Target longitudinal speed of sound within crystals that contain oxygen

Sought among 11 crystals that contain oxygen: a longitudinal speed of sound of 4.4 km/s, within 0.1 km/s. Candidates are calculated one at a time with MACE-MPA-0 in MACE.

Already known mean atomic mass per candidate:

```
candidate	structure	mean atomic mass (u)
Sc2GaInO6	P-6m2	37
PbTiO3	P4mm	61
ScNbO4	Pmc2_1	34
Sr2ZrSnO6	P4/m	48
Cu2Ag2SO	Cmm2	65
InPbO3	cubic perovskite	74
HfSi2Ge2Sn3O16	Pmm2	41
RbLiTaNbO6	R3m	46
TaNb5O15	P1	42
LuYO3	P3m1	62
TaNb3O8	C2/m	49
```

Earlier results for crystals that contain oxygen show that a higher mean atomic mass mostly goes with a lower longitudinal speed of sound. This guides the choice of candidates.

1. First candidate: TaNb5O15, 5.2 km/s.
2. The result is too high, which points to a higher mean atomic mass. The next candidate is therefore TaNb3O8, with a mean atomic mass of 49 u, and it gives 7.0 km/s.
3. For TaNb3O8 the value went the wrong way, so mean atomic mass is not the only factor. Continuing. Next, because the value is too high, comes Cu2Ag2SO, whose mean atomic mass of 65 u is higher. Its result is 3.4 km/s.
4. The last two results, joined linearly, point to a mean atomic mass of about 61 u. Of those left, PbTiO3 is closest (61 u). Result 4.3 km/s.

This crystal is the one looked for, and the search ends here.